We ask at which share of Al replaced by Ti the formation energy of Al4CoNiRh2 (P4/mmm) reaches -0.83 eV/atom, within 0.01 eV/atom. PBEsol calculations in VASP 6.6.1 answer this. Calculations are available only at 0, 25, 50, 75 and 100 %.

A first run at 100 % yields -0.54 eV/atom. The search began at an end of the available settings. That result exceeds the target. The next candidate is 75 %, on the only side left. It yields -0.62 eV/atom. A straight line through the last two runs reaches the target at about 9 %. The nearest available setting is 0 %. It gives -0.83 eV/atom. The tolerance is met, and the search ends here.